### Choice of pressure for a required minimum direct gap in Rb2SrSnIBr5 (Pmmm)

This memo tracks a search on Rb2SrSnIBr5 (Pmmm). The pressure is varied until the minimum direct gap is 0.888 eV within 0.010 eV. All runs use LDA in SIESTA. Runs are possible at 0, 0.5, 1 and 2 GPa only.

First run, at 0 GPa: 0.970 eV. Run one was made at an extreme setting and came out too high. That leaves settings on one side only. 1 GPa is next, with a result of 0.819 eV.

By a straight line through the last two results, the target lies at about 0.54 GPa. Closest setting: 0.5 GPa. It gives 0.894 eV. The result is close enough to 0.888 eV. The search ends here, after three runs.